## Finding the strain along [0001] under uniaxial stress at which AlN (wurtzite) attains a chosen volume per atom

I sought the strain along [0001] under uniaxial stress at which the volume per atom of AlN (wurtzite) reaches 10.593 Å³ within 0.010 Å³, using PBEsol calculations in CP2K 2026.2. Calculations can be carried out only at the following settings: -2, -1, 0, +1 and +2 %.

The first run, at -2 %, gave 10.471 Å³.

It is known that stretching a crystal usually gives it more volume. As my value so far was too low, I moved to 0 %, where the calculation gave 10.592 Å³.

The result agrees with the target within the tolerance, and the search was complete after two runs.